### A crystal with a chosen elastic constant C11 among crystals of space group P3m1

Target: an elastic constant C11 of 70.93 GPa, within 10.00 GPa. The candidates are 15 crystals of space group P3m1. Their elastic constant C11 is calculated one by one with SevenNet-0 in SevenNet. Earlier calculations supply the mean nearest-neighbour distance. The table gives it for every candidate.

```
candidate,mean nearest-neighbour distance (Å)
CdSn2Te2Se,3.043
Ni3Si5Sb,2.342
MgCd3Te2Se2,2.720
Fe8ReW3,2.436
MnCo9PtRu,2.486
Zn3TeS2,2.411
MgAg,2.911
CoCuSbP,2.352
Li6Ga5Cd,2.678
Mg3TeS2,2.522
AlCoCu,2.507
Co2Ni2SiGe,2.355
Al3InC2O2,1.952
Hg3TeSeS,2.679
AlInAsP,2.494
```

Earlier results for crystals of space group P3m1 show a trend. Those with a larger mean nearest-neighbour distance mostly have a lower elastic constant C11. This guides the choice. The rule applies only to crystals of space group P3m1. Zn3TeS2 is calculated first. Its elastic constant C11 is 91.21 GPa. This lies above the target. The search moves to a larger mean nearest-neighbour distance. The candidate is Fe8ReW3 (2.436 Å), and it gives 397.92 GPa. Against the rule of thumb, Fe8ReW3 moved the value away from the target. The mean nearest-neighbour distance does not settle everything. The search carries on. Since the value was too high, the next candidate needed a larger mean nearest-neighbour distance. We took CdSn2Te2Se (3.043 Å), which gave 56.78 GPa. A straight line through the last two results puts the target at a mean nearest-neighbour distance of about 3.018 Å. Of the remaining candidates, MgAg comes nearest, at 2.911 Å. It gives 73.48 GPa. It matches the target of 70.93 GPa. The search stops after four runs.